**Tuning the mean nearest-neighbour distance of SiGeN2O (P2_1) by biaxial strain in the (100) plane**

To find the biaxial strain in the (100) plane at which the mean nearest-neighbour distance of SiGeN2O (P2_1) comes to 1.713 Å within 0.001 Å, we ran PBE calculations in GPAW. Runs were only possible at -2, -1, 0, +1 and +2 %.

We started at 0 %, which gave 1.716 Å. Because stretching a crystal usually moves its atoms apart and the last result was too high, the next setting followed directly: -2 %. Its run gave 1.711 Å. A straight line through the last two runs reached the target at about -1.2 %. The nearest available setting was -1 %, which gave 1.713 Å. The value was within the tolerance, so we stopped after three runs.